For HfN (rock salt), the shear strain ε_xy is varied until the energy above the undeformed crystal is 7.2 meV/atom within 0.4 meV/atom. All runs use r2SCAN in the unnamed plane-wave code. No settings other than +0.29, +0.57, +0.86, +1.14, +1.43, +1.71 and +2 % are available for runs.

First run at +1.43 %: 3.8 meV/atom.

The current value is too low. It is known that the energy rises as the crystal is deformed further. The next setting is therefore +2 %, giving 7.5 meV/atom.

This meets the target within the tolerance. The search ends after two runs.